# Finding a crystal with the right density of states near the Fermi level among crystals that contain cobalt

The question here is which of 11 crystals that contain cobalt has a density of states near the Fermi level of 0.49 states/eV per atom, within 0.03 states/eV per atom. We calculate the density of states near the Fermi level one candidate at a time with revPBE in GPAW. One thing to keep in mind is that the structures were relaxed with PBEsol before these calculations were done.

To guide the choice we have the mean atomic mass for all candidates, as listed here.

```
candidate           mean atomic mass (u)
Co2NiMo2Si4 (P3m1)                    53
Fe2CoNi (P4/mmm)                      57
CoNiSi2 (P2_1)                        43
MnCoB4 (Pmm2)                         26
FeCoNiPt (Pmmm)                       92
TiTaNb2Co4 (Amm2)                     81
Fe2Co3Ni3 (P-4m2)                     58
AlCoAg (I4mm)                         65
CoNiRuSi6 (Imm2)                      43
CoNi3Si2Ge2 (Pm)                      55
CoCuAu2 (C2/m)                       129
```

For crystals that contain cobalt, earlier results suggest that a higher mean atomic mass mostly goes with a higher density of states near the Fermi level. That tells us which candidate to try. Starting with CoNi3Si2Ge2, the density of states near the Fermi level is 0.28 states/eV per atom. With the value below the target, TiTaNb2Co4 is tried next for its higher mean atomic mass of 81 u. The result is 0.91 states/eV per atom. A straight line through the last two results puts the target at a mean atomic mass of about 64 u. Of the crystals left, AlCoAg comes closest with 65 u, and it gives 0.48 states/eV per atom. This is the crystal we were looking for, so the search ends here.